**Search over pressure for a wanted change in volume per atom of Si3P4 (P6_3/m)**

It was to be found at which pressure the change in volume per atom of Si3P4 (P6_3/m) comes to -4.38 %, within 0.20 %. For this, calculations were run with optB88-vdW in SIESTA 5.4.2. Runs can only be carried out at the following settings: 1, 2, 3 and 4 GPa.

A value of -2.67 % was obtained from the first run, at 2 GPa.

Too high a value was obtained, and one run does not show which way to go. A second run at 4 GPa gave -5.03 %.

A straight line through the last two runs reaches the target at about 3.4 GPa. The nearest available setting, 3 GPa, was run next and gave -3.89 %.

The target of -4.38 % could not be met within the tolerance. It falls between the results for 3 GPa and 4 GPa, two neighbouring settings, and of these 3 GPa is closer, with -3.89 %. Interpolating linearly between the two results places the target at about 3.4 GPa.